Calculations with PBEsol in GPAW 26.7.0 are used to establish the biaxial strain in the (001) plane that gives InAu4Sn (C2) a mean nearest-neighbour distance of 2.862 Å, to within 0.003 Å. Calculations are available only at the settings -0.8, 0, +0.8 and +1.6 %.

At +1.6 %, a value of 2.887 Å is obtained.
A value that is too high has been obtained up to this point. Given that stretching a crystal usually moves its atoms apart, the next run is made at 0 %. The result is 2.840 Å.
The last two runs, joined by a straight line, put the target at roughly +0.75 %. The run is made at +0.8 %, the nearest available setting, and gives 2.862 Å.
With this result inside the tolerance, the search is complete after three runs.